### Density among crystals that contain phosphorus

The aim is to identify, among 16 crystals that contain phosphorus, a crystal whose density is 4.6 g/cm³ within 0.2 g/cm³. Calculations with PBEsol in VASP are performed on one candidate at a time. Each candidate's mean atomic mass has been determined previously and is shown below.

```
candidate,mean atomic mass (u)
In3SbPN (P3m1),85.2
LiPF4 (P-43m),19.0
GaIn2As2P (Imm2),80.0
InFePN (Pmm2),53.9
AlInAsP (Pmn2_1),61.9
BaNaInP2 (P-4m2),67.4
In4AsP3 (P-43m),78.4
Si3Ge3P8 (C2),39.3
RuP2 (Pnnm),54.3
Al8SbAs3P4 (R3m),42.9
Nb2PN (P6_3/mmc),57.7
ZnCu3SiSn3P8 (C2),55.5
InP (rock salt),72.9
TaW2MoP4 (Cm),96.1
GaSb2P3 (P-6m2),67.7
In8AsP7 (Fmm2),75.6
```

Earlier results for crystals that contain phosphorus show that those with a higher mean atomic mass mostly have a higher density, and this tendency guides the choice of candidates. Starting with TaW2MoP4, the calculated density amounts to 11.0 g/cm³. Since the value exceeds the target, the search turns to a crystal with a lower mean atomic mass, namely Si3Ge3P8 (39.3 u). The result is 3.5 g/cm³. Joining the last two results by a straight line indicates a mean atomic mass of roughly 47.6 u for the target. The nearest remaining candidate is Al8SbAs3P4 (42.9 u), which gives 3.2 g/cm³. Against the expectation from the rule of thumb, Al8SbAs3P4 gives a value further from the target. The mean atomic mass is therefore not the sole factor, and the search proceeds. Since the value falls short of the target, the search turns to a crystal with a higher mean atomic mass, namely ZnCu3SiSn3P8 (55.5 u). The result is 4.6 g/cm³. This crystal thus satisfies the condition of the search, which ends here.